This search looked for the biaxial strain in the (10-10) plane at which InAlN2 (P3m1) had a phonon-limited electron mobility at 300 K of 689.68 cm²/(V s), within 10.00 cm²/(V s). All runs used PBEsol in Quantum ESPRESSO 7.5. The mobility also draws on other calculations: HSE06 bands from VASP, and GGA electron–phonon couplings from Quantum ESPRESSO. Runs could be carried out only at -3.6, -2.4, -1.2 and 0 %.

The first run, at 0 %, gave 910.40 cm²/(V s).

The opening run sat at one end of the range of settings, and its result was too high. That left settings on one side only, and the run at -2.4 % that followed gave 766.34 cm²/(V s).

A linear estimate from the last two runs put the target at about -3.7 %, so we ran at -3.6 %, the closest setting available. It gave 693.38 cm²/(V s).

This was close enough to the target, and we stopped the search at that point.

The following table records every run, in the sequence in which it was done.

```
strain (%)  electron mobility at 300 K (cm²/(V s))
0                                           910.40
-2.4                                        766.34
-3.6                                        693.38
```